In this protocol the pressure is varied until the lattice parameter c of TaCo2Ir (P4/mmm), calculated with PBEsol in GPAW 26.7.0, matches 3.610 Å within 0.003 Å. The setup permits computations at 0, 5, 10 and 15 GPa, and no further settings are included in the series.

We begin at 0 GPa, where the calculation yields 3.672 Å. As the current result is too high and pressure usually shortens the lattice parameters, the search continues on the side this indicates, with 5 GPa. That run gives 3.649 Å.

Drawing a straight line through the two most recent results, we estimate that the target is reached near 13.5 GPa. We therefore run at 15 GPa, the closest available setting, and obtain 3.609 Å. The run at 15 GPa gives 3.609 Å, which is within the tolerance, so the search is complete after three runs.

Below, the runs are listed one by one in the order in which they were made.

```
pressure (GPa)	c (Å)
0	3.672
5	3.649
15	3.609
```